To find a crystal among 8 crystals that contain arsenic whose maximum zone-centre phonon frequency without LO shift equals 174.65 cm⁻¹ within 4.00 cm⁻¹, we calculated the maximum zone-centre phonon frequency without LO shift candidate by candidate using MACE-MPA-0 in MACE 0.3.16.

The candidates and their mean nearest-neighbour distance, taken from earlier calculations, are summarised in the following table.

| candidate | mean nearest-neighbour distance (Å) |
|---|---|
| Ni2AsP (C2/m) | 2.3239 |
| GaIn3As3P (Pmm2) | 2.5873 |
| Sr2Au2AsP (P-6m2) | 2.8084 |
| Nb2AsP3 (Cm) | 2.4984 |
| As2Te2O (P4/nmm) | 2.5224 |
| OsAsP (Pmn2_1) | 2.3552 |
| CoAuAs2S2 (P2_1) | 2.3555 |
| Al2B3As5 (R3m) | 2.1551 |

For crystals that contain arsenic, a larger mean nearest-neighbour distance has mostly been found alongside a lower maximum zone-centre phonon frequency without LO shift in earlier results, which informed the order in which candidates were examined.

The first candidate, CoAuAs2S2, gives a maximum zone-centre phonon frequency without LO shift of 326.82 cm⁻¹. As the value lies above the target, the search continued with Sr2Au2AsP, which has a larger mean nearest-neighbour distance of 2.8084 Å and gives 175.54 cm⁻¹. The crystal thus meets the target of 174.65 cm⁻¹ within the tolerance and is the one the search was aimed at.